Finding the share of In replaced by Ga at which Sc2AlInN4 (P2/m) reaches a set lattice parameter b

At which share of In replaced by Ga does the lattice parameter b of Sc2AlInN4 (P2/m) reach 3.16 Å, within 0.01 Å? PET-OMat-S calculations in UPET answer this. Calculations are available only at 0, 33.3, 66.7 and 100 %.

The first run, at 0 %, gives 3.19 Å.

The opening run, at an extreme setting, gave too high a value. That leaves settings on a single side. Next is 33.3 %, with a result of 3.16 Å. This is within the tolerance, so the search ends.